Here the task was to find, among 10 crystals that contain copper, a crystal with a shear modulus of 33 GPa (tolerance 2 GPa). We worked through them one by one with EAM calculations in LAMMPS 22 Jul 2025. Here is the volume per atom for each candidate, as known from earlier calculations.

```
candidate     structure  volume per atom (Å³)
CuAu2Pt3           C2/m                 14.91
NiCuPt             P3m1                 12.24
Ti2Cu2Ag            R3m                 15.65
Fe2Co3Cu3         P-4m2                 11.59
Cu2AgPt             R3m                 13.85
AlCu2Mo           F-43m                 14.23
Co2CuAg            P2/m                 13.07
Cu3AgPt2           Amm2                 13.28
Fe5Co6CuPt2        P4mm                 11.54
CoNi5CuPt    I2_12_12_1                 11.25
```

Earlier results for crystals that contain copper showed that those with a larger volume per atom mostly had a lower shear modulus. We used that to guide the choice.

1. The first candidate was Cu3AgPt2, and its shear modulus came out as 46 GPa.
2. To bring the value down, the next pick had a larger volume per atom. It was CuAu2Pt3, whose volume per atom was 14.91 Å³, and the result was 48 GPa.
3. This time the rule of thumb failed. CuAu2Pt3 took us further from the target, so the volume per atom was not all that counted. We kept going. Since the result was above the target, we moved to a larger volume per atom and took Ti2Cu2Ag (15.65 Å³), which gave 32 GPa.

So this was the crystal we had been looking for.